This work finds, by optB88-vdW calculations with CP2K, the shear strain between [110] and [001] for which the mean nearest-neighbour distance of AlSb (zinc blende) equals 2.692 Å to within 0.001 Å. Runs are available at 0, +0.75, +1.5 and +2.25 % and at no intermediate values.

Starting from 0 %, the result is 2.697 Å.

Starting from the outermost setting produced a result that was too high. This leaves one side of the range, and +1.5 % is tried next, giving 2.689 Å.

Linear estimation from the last two points suggests about +0.94 %, so +0.75 % is run next, yielding 2.693 Å.

Agreement with the target of 2.692 Å is within the tolerance, which concludes the search after three runs.